Our task is to find, among 12 crystals of space group P2/m that contain platinum, a crystal with a longitudinal speed of sound of 4.0 km/s, within 0.1 km/s. Each candidate is calculated in turn with SevenNet-0, using SevenNet 0.13.0. As a guide, the following table gives the known mean atomic mass of each candidate.

\begin{tabular}{lr}
\hline
candidate & mean atomic mass (u) \\
\hline
FeNi2Pt & 92.1 \\
Cu5Pt3 & 112.9 \\
Fe2NiPt3 & 125.9 \\
FeNiPtIr & 125.5 \\
Fe2Ni4CuPt & 75.6 \\
Au2PdPt & 173.9 \\
MnFeNiPt & 91.1 \\
Cu2AgPt & 107.5 \\
Ni2PdPt & 104.7 \\
MnNi2Pt & 91.9 \\
Fe4Ni5Pt & 71.2 \\
CoNi2Pt & 92.8 \\
\hline
\end{tabular}

Earlier results for crystals of space group P2/m that contain platinum show that those with a higher mean atomic mass mostly have a lower longitudinal speed of sound, and this guides our choice among the candidates.

1. We start with Ni2PdPt, whose longitudinal speed of sound comes out as 4.7 km/s.
2. As the last result is too high, we pick Fe2NiPt3, whose mean atomic mass of 125.9 u is higher, and find 4.0 km/s.

This crystal thus meets the target of 4.0 km/s within the tolerance, and the search is complete after two runs.